This brief seeks the pressure that brings the volume per atom of Ca3H2I4 (I4/mmm) to 34.20 Å³ within 0.50 Å³, using PBE in SIESTA. The available settings are limited to 0, 1.5, 3 and 6 GPa.

The search starts at 6 GPa, which gives 30.87 Å³. So far the value is too low. It is known that pressure lowers the volume per atom. Accordingly, 3 GPa is tried next and gives 34.05 Å³. This is within the tolerance, so the search ends.